Aim: among 11 crystals that contain lead, find one with a volume per atom of 18.92 Å³, within 0.80 Å³. Candidates are calculated one by one with MACE-MPA-0 in MACE.

Each candidate's mean atomic mass is known beforehand and listed below.

```
candidate           mean atomic mass (u)
Hg2Pb3Te5 (C2/m)                   166.1
Y2ZrPbO6 (R32)                      57.2
Pt2PbO3 (Cmmm)                     107.6
SiPb2 (Imm2)                       147.5
GePb (I-4m2)                       139.9
Nb6SnPb (Pm-3)                     110.4
CoPb (P6/mmm)                      133.1
TiSnPb2O6 (P2_1/c)                  67.7
Mg4SiPb (R3m)                       55.4
NiWPb2O6 (I4/m)                     75.3
Sc2TiPbO6 (Pmn2_1)                  44.1
```

Since a higher mean atomic mass has mostly meant a larger volume per atom for crystals that contain lead in earlier results, the next candidate is picked by its mean atomic mass.

1. The search starts with Y2ZrPbO6, which gives 15.26 Å³.
2. To go up, the next choice is NiWPb2O6, whose mean atomic mass of 75.3 u is higher. It gives 13.11 Å³.
3. The result for NiWPb2O6 moved away from the target, against the rule of thumb, so mean atomic mass is not all that counts. The search goes on. Since the result falls short of the target, the next candidate is chosen with a higher mean atomic mass. This is Pt2PbO3, with a mean atomic mass of 107.6 u, and its calculation yields 16.01 Å³.
4. The linear estimate from the last two results is a mean atomic mass of about 140.0 u. The closest remaining candidate is GePb, at 139.9 u: 26.23 Å³.
5. From the last two results, a straight line points to a mean atomic mass near 116.8 u. Nb6SnPb is nearest among those left, with 110.4 u, and gives 19.16 Å³.

That matches the target of 18.92 Å³, so this is the crystal sought, found after five runs.